**Which of the crystals of space group P4/m has the wanted band gap**

Using HSE06@PBE in GPAW 26.7.0, we calculate the band gap of 11 crystals of space group P4/m one at a time until one lies within 0.10 eV of 3.32 eV. The geometries used here come from earlier relaxations with PBE.

For guidance we use the mean atomic mass, which is known for all candidates:

| candidate | mean atomic mass (u) |
|---|---|
| Cs2SnPbI6 | 135.31 |
| Li2TaPO6 | 32.18 |
| TaNbAg2O6 | 58.56 |
| Sr2ZrSnO6 | 48.12 |
| Na2SnPbI6 | 113.33 |
| KNa2SbI6 | 96.82 |
| Sr4Zr2SnPbO12 | 52.54 |
| Li2SnPbI6 | 110.12 |
| Sr2HfSnO6 | 56.84 |
| Li2TaSbO6 | 41.26 |
| MoTe3O12 | 41.92 |

Within crystals of space group P4/m, earlier results show that the band gap is mostly smaller when the mean atomic mass is higher. Candidates are chosen with this in mind. The search begins with KNa2SbI6, which gives 0.80 eV. We need a higher value and therefore a lower mean atomic mass. The next candidate, Li2TaPO6 (32.18 u), yields 3.67 eV. The last two results, joined by a straight line, point to a mean atomic mass near 40.06 u. Running Li2TaSbO6, whose mean atomic mass of 41.26 u is the nearest among those left, gives 3.36 eV. The calculation for Li2TaSbO6 gives 3.36 eV, which meets the target. In total the search needed three runs.